Which of 8 films with (10-10) faces that contain nitrogen has an ionisation energy of 5.026 eV, within 0.060 eV? The ionisation energy is calculated with PBEsol in VASP 6.6.1, one candidate at a time. Lattice parameters and atomic positions were fixed at the values from a PBE relaxation. The table below lists the band gap of every candidate, taken from earlier calculations.

```
candidate        crystal structure    film  band gap (eV)
BN(10-10)                 wurtzite  13.3 Å            3.8
AlN(10-10)                wurtzite   8.1 Å            2.5
GaN(10-10)                wurtzite   8.4 Å            1.5
ScAl2N3(10-10)               P-3m1   9.1 Å            1.4
B6As2PN3(10-10)               P31m   8.9 Å            0.3
Sc2AlN3(10-10)               P-3m1   5.4 Å            1.8
InN(10-10)                wurtzite  15.5 Å            0.2
Sc2GaN3(10-10)               P-3m1   8.2 Å            0.8
```

For films with (10-10) faces that contain nitrogen, earlier results indicate that the ionisation energy is mostly higher where the band gap is larger. The choice of candidates follows this trend.

For ScAl2N3(10-10), the first candidate, the ionisation energy comes out at 4.168 eV.

The result falls short of the target. Moving to a larger band gap, we take AlN(10-10) (2.5 eV), which gives 5.683 eV.

A straight line through the last two results puts the target at a band gap of about 2.0 eV. Of the remaining crystals, Sc2AlN3(10-10) comes nearest (1.8 eV) and gives 5.000 eV.

This crystal fits the requirement within the tolerance, which completes the search after three runs.